This search looks for the strain along [1-100] under uniaxial stress at which the density of Cu3Ag3Sn2 (P-6m2) comes to 9.36 g/cm³, within 0.01 g/cm³. Each run uses r2SCAN in VASP. Only the values -2.4, -1.2, 0, +1.2 and +2.4 % can be sampled in the calculations.

The starting point is 0 %. It gives 9.40 g/cm³.
The value is too high at this point. We moved to +1.2 %, since stretching a crystal usually lowers its density. The new value is 9.36 g/cm³.
The result is within the tolerance, so the search stops. In total we made two runs.